For SiGe (zinc blende), which share of Si replaced by Sn brings the Young's modulus to 131.3 GPa? We accept a result within 3.0 GPa. Calculations are done with LDA, using CP2K 2026.2. Only 0, 25, 50, 75 and 100 % can be used as settings.

At 100 %, the first run gives 91.6 GPa. As the first run was made at an end of the range and fell short, there is just one direction left to explore. Trying 75 % gives 102.4 GPa. From the last two runs, a linear estimate gives about 8 %. The closest setting we can use is 0 %. This gives 151.0 GPa. Draw a straight line through the last two points. It hits the target near 30 %. The next run is at 25 % and gives 131.3 GPa. The result lies within the tolerance, so the search is over.

Table of runs, in the order made:

```
share replaced (%)  Young's modulus (GPa)
100                                  91.6
75                                  102.4
0                                   151.0
25                                  131.3
```